The task is to find, among 11 crystals of space group R-3m, a crystal with a mean nearest-neighbour distance of 1.983 Å, within 0.040 Å. Candidates are calculated one at a time with PBEsol+D3 in GPAW 26.7.0. For every candidate, the mean atomic mass is known in advance, as listed here.

\begin{tabular}{lr}
\hline
candidate & mean atomic mass (u) \\
\hline
Bi2Te3 & 160.15 \\
Bi2Se3 & 130.97 \\
Sb & 121.76 \\
GaIn3H12 & 26.64 \\
KClF2 & 28.14 \\
Al3GaH12 & 10.17 \\
Bi2S3 & 102.83 \\
RbClF2 & 39.73 \\
NaClF2 & 24.11 \\
GaS & 50.89 \\
ZnGeN2 & 41.51 \\
\hline
\end{tabular}

In earlier results for crystals of space group R-3m, the mean nearest-neighbour distance is mostly larger when the mean atomic mass is higher. This relation is used to select the next candidate. The first candidate is ZnGeN2, with a calculated mean nearest-neighbour distance of 2.067 Å. The value lies above the target, so KClF2, whose mean atomic mass is lower at 28.14 u, is calculated next. It gives 2.080 Å. The result for KClF2 moved away from the target, contrary to the working rule, so the mean atomic mass does not determine the outcome alone. The search continues. With the result too high, the search turns to a lower mean atomic mass. Al3GaH12, with 10.17 u, gives 1.723 Å. Drawing a straight line through the two latest results gives a mean atomic mass of roughly 23.26 u. Among the candidates left, NaClF2 (24.11 u) is closest and gives 1.963 Å. This matches the target within the tolerance, so this crystal is the one sought.